Target for MgCdSe2 (R3m): in-plane stress of -0.7 GPa, tolerance 0.1 GPa. The setting varied is biaxial strain in the (10-10) plane. Calculations use RPBE in VASP. Only -1, -0.5, +0.5 and +1 % are open for calculation.

First run at +1 % gives 0.6 GPa. Current result: too high. Because more stretching needs more tensile stress, -0.5 % is the setting to try next. The run gives -0.3 GPa.

Drawing a line through the last two results gives about -1.17 %. At -1 % the result is -0.7 GPa. The target is met within tolerance after three runs. No further runs.